Tuning the band gap of GaInP2 (P3m1) through the biaxial strain in the (0001) plane

The band gap of GaInP2 (P3m1) should come to 0.589 eV, within 0.008 eV. Runs with LDA in FLEUR search for the biaxial strain in the (0001) plane that gives it. All crystal structures had been relaxed with another method, PBEsol, before these runs. Calculations can be done at -2.4, -1.2, 0, +1.2 and +2.4 % and at no other settings.

A first run at 0 % yields 0.495 eV. The result is too low. To find the direction, a second run is made at −1.2 %, which gives 0.566 eV. Right direction, not far enough. Next is −2.4 %, which gives 0.606 eV. No setting meets the target 0.589 eV. The neighbouring settings −2.4 % and −1.2 % bracket it without either result falling within tolerance, and −2.4 % comes closest with 0.606 eV. Linear interpolation between them puts the target near −1.9 %.